Calculations with LDA in GPAW were used to locate the strain along [0001] under uniaxial stress at which the minimum direct gap of TiSi2C3 (P3m1) came to 1.30 eV, within 0.01 eV. The calculations were carried out on structures relaxed with r2SCAN. Only the settings -3, -2, -1 and 0 % were available for the calculations.

The search began at 0 %, which gave 1.19 eV. An extreme setting was used first, and its result was too low. This left settings on one side only. Of these, -2 % was calculated next, with a result of 1.27 eV.

A straight line through the last two runs reached the target at about -2.8 %. The nearest available setting, -3 %, gave 1.32 eV. Between -3 % and -2 %, two adjacent settings, the result crossed the target of 1.30 eV without either value falling within the tolerance. The nearest result, 1.32 eV, was obtained with -3 %. By linear interpolation, the target corresponded to about -2.6 %.